The aim of this part of the work was to locate the biaxial strain in the (0001) plane for which the volume per atom of CaCd2As2 (P-3m1) equals 24.386 Å³ within a tolerance of 0.020 Å³. The calculations were carried out with PBE in GPAW 26.7.0. Since runs are possible only at -1.5, -1, -0.5 and 0 %, the answer is restricted to these values.

The first calculation, at 0 %, gives 24.713 Å³. It is known that stretching a crystal usually gives it more volume. As the current result was too high, this pointed to -1 % as the next setting, and the run there gave 24.388 Å³. This value lies within the tolerance, so the search was complete after two runs.